At which biaxial strain in its plane does the minimum direct gap of Bi2Te3 (single layer) equal 1.123 eV, within 0.007 eV? The question is answered by PBE calculations in VASP 6.6.1. Calculations can be carried out only at the following settings: -1, 0, +1 and +2 %.

The first run, at 0 %, gives 1.220 eV. Since the value is too high and its dependence on the setting is not yet known, a further run is made at -1 %. It gives 1.270 eV. A linear estimate from the last two runs places the target near +1.9 %. The closest available setting is +2 %, which gives 1.121 eV. This satisfies the tolerance. In total the search comprised three runs.